Sought: one of 14 crystals that contain silicon with a mean nearest-neighbour distance of 1.828 Å, within 0.040 Å. Candidates are calculated one at a time with MACE-MPA-0+D3(BJ) in MACE.

The candidates and their known mean atomic mass are as follows.

| candidate | structure | mean atomic mass (u) |
|---|---|---|
| Si3CO8 | C2 | 19 |
| Si2GeO6 | C222 | 25 |
| Hf4SiGe3O16 | P-43m | 51 |
| HfSiO4 | I4_1/a | 45 |
| MgSiSb2 | Pna2_1 | 74 |
| SiSn3S8 | C2/m | 53 |
| SiO2 | fluorite | 20 |
| CrSiTe3 | R-3 | 93 |
| Ba2SiGeN4 | I-4 | 54 |
| SiGeN2 | P3m1 | 32 |
| Li2HgSiTe4 | I-42m | 94 |
| MgSiN2 | R3m | 20 |
| Zr2Si2GeSnN8 | Pm | 39 |
| NbAlSi2O8 | I-4m2 | 25 |

Within crystals that contain silicon, earlier results show mean atomic mass and mean nearest-neighbour distance mostly rising together, a higher mean atomic mass with a larger mean nearest-neighbour distance. This guides the search.

Starting with MgSiN2 gives a mean nearest-neighbour distance of 1.784 Å. The result lies below the target, so Si2GeO6 is tried next, as its mean atomic mass is higher (25 u). It gives 1.632 Å. The result for Si2GeO6 moved away from the target, against the rule of thumb, so mean atomic mass is not all that counts. As the result falls short of the target, the search turns to a crystal with a higher mean atomic mass, namely Zr2Si2GeSnN8 (39 u), and obtains 1.843 Å. That is close enough to the target, and this crystal is the one looked for.